## Locating the pressure at which MgZn2Cd2S5 (R3m) reaches a target density

We want to find the pressure at which MgZn2Cd2S5 (R3m) has a density of 4.130 g/cm³, give or take 0.020 g/cm³. The runs use PBE in VASP 6.6.1. For this question the available settings are 0, 2, 4 and 6 GPa. Intermediate values cannot be run.

The search begins at 0 GPa, with a result of 3.891 g/cm³. The result so far is too low, and pressure raises the density. On that basis the search continues with 4 GPa, which returns 4.130 g/cm³. Since this is within the tolerance, we stop here.